## Target effective hole mass of ZrWO5 (Pm): search over the biaxial strain in the (001) plane

The effective hole mass of ZrWO5 (Pm) is to be brought to 2.188 mₑ, within 0.008 mₑ, by choosing the biaxial strain in the (001) plane. Calculations use GLLB-SC in GPAW. All crystal structures had previously been relaxed using r2SCAN. Only the settings -1, 0, +1 and +2 % are available for calculation.

A first calculation at 0 % gives 2.210 mₑ.

This is above the target. Since one run gives no direction, a second is made at +1 %. The result is 2.243 mₑ.

A straight line through the last two runs reaches the target at about -0.7 %. The nearest available setting is -1 %, which gives 2.189 mₑ.

The target is met within the tolerance. The search ends with this run.